In this search, the setting that changes is the biaxial strain in the (0001) plane, and the goal is a mean nearest-neighbour distance of 2.220 Å for LuYO3 (P3m1), within 0.002 Å. All runs use r2SCAN in VASP 6.6.1. The calculations can only be carried out at a fixed set of settings, namely -3, -2, -1 and 0 %.

We begin at 0 %, which gives 2.247 Å. The value so far is too high. Since stretching a crystal usually moves its atoms apart, the next setting to try is -1 %, on the side this points to. It gives 2.233 Å. Drawing a straight line through the two most recent results points to about -1.9 %. We take the closest setting, -2 %, and get 2.220 Å. The target of 2.220 Å has now been reached closely enough, and the search finishes after three runs.